Task: among 13 crystals that contain lithium, locate one whose maximum zone-centre phonon frequency without LO shift lies within 30 cm⁻¹ of 467 cm⁻¹. Each candidate gets its own PBEsol calculation in VASP. Each candidate comes with a known mean atomic mass, as follows:

| candidate | structure | mean atomic mass (u) |
|---|---|---|
| Li8SO3 | P-42m | 11.30 |
| LiS | P6_3/mmc | 19.50 |
| Li2SnTe3 | Imm2 | 85.90 |
| Li4PbSe2I2 | P4/mmm | 71.86 |
| LiSi2N3 | Cmc2_1 | 17.52 |
| LiInSe2 | Pna2_1 | 69.93 |
| LiAlS2 | P3m1 | 24.51 |
| BaLiAgGeSe4 | I-4 | 80.08 |
| LiAl2Ru | Heusler | 40.49 |
| LiMg7 | P-6m2 | 22.13 |
| Li2SiO3 | Cmc2_1 | 14.99 |
| KLiCdTe2 | I-4m2 | 82.73 |
| Li4AsH | I4_1/a | 17.28 |

The choice follows a trend from earlier results: in crystals that contain lithium, the mean atomic mass and maximum zone-centre phonon frequency without LO shift mostly move in opposite directions, so a higher mean atomic mass points to a lower maximum zone-centre phonon frequency without LO shift.

The calculation for LiMg7, our first pick, gives 288 cm⁻¹.

Too low. We pick Li8SO3 with a lower mean atomic mass of 11.30 u and obtain 769 cm⁻¹.

We fit a straight line to the last two results and find a mean atomic mass of about 18.10 u. Among the rest, LiSi2N3 (17.52 u) is nearest. It gives 1060 cm⁻¹.

Against expectation, LiSi2N3 takes us further from the target. Clearly the mean atomic mass is not the only factor. We carry on. Since the value is too high, we try LiS, which has a higher mean atomic mass (19.50 u). Result: 454 cm⁻¹.

This crystal is the one the search looks for, so it stops here.